### A target work function among films that contain copper

Among 10 films that contain copper, we look for one with a work function of 4.54 eV, to within 0.03 eV. Calculations use PBE in VASP 6.6.1, one candidate per run.

The candidates and their mean nearest-neighbour distance, as found in earlier calculations, are these:

```
candidate      crystal structure                     film  mean nearest-neighbour distance (Å)
La2InCu2(101)             P4/mbm                    3.5 Å                                 2.75
CoCu2(001)                I4/mmm                   11.2 Å                                 2.49
Al3Cu2(0001)                   –  12 Å, Cu at the surface                                 2.61
Ni3CuSn2(001)               Immm                   19.1 Å                                 2.54
Al4CuIr(100)                I422                    6.1 Å                                 2.47
MgCu2O3(010)                Pmmn                   19.0 Å                                 1.96
TiCu(110)                 P4/nmm                    8.8 Å                                 2.56
Cu2Pt(100)                  C2/m                    4.0 Å                                 2.54
Al4Cu(001)                  C2/m                   17.8 Å                                 2.65
FeCu3(110)                P4/mmm                    5.4 Å                                 2.51
```

We choose candidates with one rule in mind: in earlier results for films that contain copper, those with a larger mean nearest-neighbour distance mostly had a smaller work function. For Ni3CuSn2(001), the first crystal calculated, the work function is 4.42 eV. Because the result is too low, CoCu2(001) is calculated next. Its mean nearest-neighbour distance of 2.49 Å is smaller, and it yields 4.55 eV. This is the crystal we were looking for, so the search ends here.